At which biaxial strain in the (100) plane does the maximum atomic spin moment of NbVO4 (Cmmm) come to 1.35 μB, within 0.01 μB? Calculations with PBE in Quantum ESPRESSO answer this. Results are available for -2, -1, 0, +1 and +2 %, and nowhere in between.

First, at +2 %: 1.40 μB.

Starting from an end of the range produced a value that was too high, so all remaining candidates lie on one side. Next in line is +1 %, with a result of 1.35 μB.

Since this lies within the tolerance of the target, no further runs are needed.